## Determination of the biaxial strain in the (0001) plane required for a target volume per atom in SrHgO2 (R-3m)

The biaxial strain in the (0001) plane at which the volume per atom of SrHgO2 (R-3m) reaches 21.69 Å³, within 0.05 Å³, was determined from MACE-MPA-0 calculations performed with MACE. The search is limited to the values -1.5, -0.75, 0, +0.75 and +1.5 %, at which calculations can be performed.

At 0 %, a value of 21.23 Å³ was obtained. The value obtained so far was too low. Since stretching a crystal usually gives it more volume, the search moved to +0.75 %, which gave 21.47 Å³.

The target is reached at about +1.44 % according to a straight line through the last two results. At +1.5 %, the closest available setting, 21.72 Å³ was found. The target of 21.69 Å³ is thus met within the tolerance, and the search was concluded after three runs.